# Searching silver-doped crystals for a chosen change in volume per atom

The task: find, among 13 silver-doped crystals, a crystal whose change in volume per atom equals 1.204 % to within 0.200 %. MACE-MPA-0 calculations in MACE 0.3.16 handle one candidate at a time. For each candidate, the table gives the distance to the site's neighbours known from earlier calculations.

| candidate | crystal structure | defect | mean distance to neighbours (Å) |
|---|---|---|---|
| NiRuSi4 | P4/mmm | Ag-doped, cell of 24 atoms | 2.6275 |
| CdSiAs2 | I-42d | Ag-doped, cell of 32 atoms | 2.5941 |
| Ba2CuHgO4 | P4/mmm | Ag-doped, cell of 32 atoms | 2.1161 |
| AlCu | C2/m | Ag-doped, cell of 30 atoms | 2.6823 |
| SiGeO4 | Cmmm | Ag-doped, −2.25% biaxial strain in the (001) plane, cell of 24 atoms | 2.0042 |
| LiHg | CsCl type | Ag-doped, cell of 32 atoms | 2.8504 |
| HfPdSi | Pnma | Ag-doped, cell of 24 atoms | 2.8629 |
| TiPt | Pmma | Ag-doped, cell of 32 atoms | 2.8405 |
| Pd2Si | antifluorite | Ag-doped, cell of 24 atoms | 2.5563 |
| Cd3Hg3Te4Se2 | Cm | Ag-doped, cell of 24 atoms | 2.7687 |
| Si3SnO8 | Pmmm | Ag-doped, cell of 36 atoms | 2.0489 |
| LiAl2Pd | Heusler | Ag-doped, cell of 32 atoms | 2.7041 |
| LiSiNO | Pca2_1 | Ag-doped, cell of 32 atoms | 2.2962 |

Earlier results on silver-doped crystals guide the search. In that group, crystals whose distance to the site's neighbours is larger mostly have a smaller change in volume per atom.

A first calculation for Ag-doped LiHg yields -0.931 %.

We need a smaller distance to the site's neighbours and take Ag-doped LiSiNO, with 2.2962 Å. It returns 4.026 %.

A straight line through the last two results places the target at a distance to the site's neighbours of about 2.6117 Å. Among the remaining candidates, Ag-doped NiRuSi4 comes nearest, with 2.6275 Å, and gives 1.972 %.

Fitting a straight line to the last two results places the target at a distance to the site's neighbours of about 2.7514 Å. Ag-doped Cd3Hg3Te4Se2, at 2.7687 Å, is the closest of those left, and its result is -1.005 %.

A linear estimate from the last two results suggests a distance to the site's neighbours of roughly 2.6639 Å. The closest remaining candidate is Ag-doped AlCu (2.6823 Å), which yields 1.777 %.

A straight line through the last two results places the target at a distance to the site's neighbours of about 2.7001 Å. Among the remaining candidates, Ag-doped LiAl2Pd comes nearest, with 2.7041 Å, and gives 1.344 %.

With this the target 1.204 % is reached, and this crystal is our answer. The search uses six runs.